At which pressure does the lattice parameter a of Ga3In2As3P2 (Imm2) reach 4.06 Å, to within 0.01 Å? Calculations with PET-OMat-S in UPET 0.3.1 are used to find out. A run may be requested at 0, 1, 2 and 4 GPa, but not at any other setting.

A first calculation at 0 GPa yields 4.10 Å.

So far the result is too high. Given that pressure usually shortens the lattice parameters, the setting on the side indicated is 2 GPa, and it yields 4.06 Å.

That is close enough to the target to count, and the search ends here.